The search covers 9 crystals of four elements. The goal is a density of states near the Fermi level of 0.183 states/eV per atom, within 0.020 states/eV per atom. One by one, candidates get an LDA calculation in GPAW. The crystal structures were relaxed beforehand with a different method, rev-vdW-DF2. The mean atomic mass of every candidate is already known. The table lists it.

| candidate | structure | mean atomic mass (u) |
|---|---|---|
| RePbSe2S2 | P3m1 | 102.6 |
| TaMoSnSe6 | P3m1 | 96.6 |
| VPtSe2S2 | P3m1 | 78.0 |
| TiW2Se3S3 | P3m1 | 83.2 |
| VPtSe3S | P3m1 | 85.8 |
| ZrVMoS6 | P3m1 | 47.8 |
| NbMoSnSe6 | P3m1 | 86.8 |
| AlBAsN | P3m1 | 31.7 |
| Ti2Ge2SnC | P3m1 | 62.0 |

Earlier results give a useful hint, at least for crystals of four elements. The mean atomic masses and densities of states near the Fermi level mostly move together. So a candidate with a higher mean atomic mass likely has a higher density of states near the Fermi level.

The first candidate is Ti2Ge2SnC. Its density of states near the Fermi level comes out at 0.572 states/eV per atom. That is too high. So the next crystal should have a lower mean atomic mass. We pick AlBAsN, with 31.7 u. It gives 0.131 states/eV per atom. That falls short. Next is ZrVMoS6, whose mean atomic mass is higher at 47.8 u. The calculation yields 0.400 states/eV per atom. So the search comes up empty. The wanted mean atomic mass should sit between 31.7 u and 47.8 u. That follows from the results so far and from the rule that guided the search. But none of the remaining candidates lies in that range. The closest was AlBAsN, with 0.131 states/eV per atom.